For BaSn2PbO6 (P4/mmm), we look for the pressure that gives a volume per atom of 13.40 Å³ within 0.05 Å³. Each run is a calculation with PBEsol in VASP 6.6.1. Only the settings 0, 5, 10 and 15 GPa can be used in the calculations.

At 0 GPa, the calculation yields 13.84 Å³. It is known that pressure lowers the volume per atom. With the present value too high, the search therefore continues with 10 GPa, and the result is 13.08 Å³.

A linear estimate from the last two runs places the target near 5.8 GPa. We therefore run at 5 GPa, the closest setting available, and obtain 13.43 Å³. Since this is within the tolerance, the search is complete.